## Selection of a crystal from crystals of space group I4/mmm by its maximum zone-centre phonon frequency without LO shift

The question is which of 14 crystals of space group I4/mmm has a maximum zone-centre phonon frequency without LO shift of 612 cm⁻¹, within 20 cm⁻¹. The maximum zone-centre phonon frequency without LO shift is calculated for one candidate at a time with PBEsol in the unnamed code. Values of mean nearest-neighbour distance known from earlier calculations are listed below for each candidate:

| candidate | mean nearest-neighbour distance (Å) |
|---|---|
| ZrCr2N3 | 2.03 |
| LaCo2B2 | 2.18 |
| CuPd2 | 2.61 |
| ZnPb2H6 | 2.03 |
| NbGa3 | 2.67 |
| Ni2Pt | 2.49 |
| Al7Ni | 2.70 |
| Al4Co2AgRu | 2.48 |
| Ca2SiO4 | 1.93 |
| ThGeTe | 3.06 |
| Ta2PtRu | 2.79 |
| V7Ru | 2.53 |
| Zr2Ag | 2.99 |
| InNi4Sn2Sb | 2.58 |

Previous results on crystals of space group I4/mmm were used as a guide. For these, a larger mean nearest-neighbour distance has mostly been accompanied by a lower maximum zone-centre phonon frequency without LO shift.

A first calculation for Ca2SiO4 yields 737 cm⁻¹.

The value is too high. A candidate with a larger mean nearest-neighbour distance, ZrCr2N3 at 2.03 Å, was calculated next and yields 631 cm⁻¹.

The search therefore stops here, since this is the crystal that was sought.